The aim is to locate the pressure for which the density of TiCu (P4/nmm) comes to 6.44 g/cm³ within 0.02 g/cm³, using PBE in VASP. Only 0, 2, 4, 6 and 8 GPa are available as settings for the runs.

At 0 GPa, the first result is 6.40 g/cm³. The value so far is too low, and since pressure raises the density, the next setting to try is 4 GPa, which gives 6.59 g/cm³.

With the target bracketed by 0 GPa and 4 GPa, a run at 2 GPa between them comes out at 6.50 g/cm³. No available setting hits the target. The neighbouring settings 0 GPa and 2 GPa bracket 6.44 g/cm³, yet both miss it by more than the tolerance, with 0 GPa coming closest at 6.40 g/cm³. Interpolating linearly between them puts the target at roughly 0.8 GPa.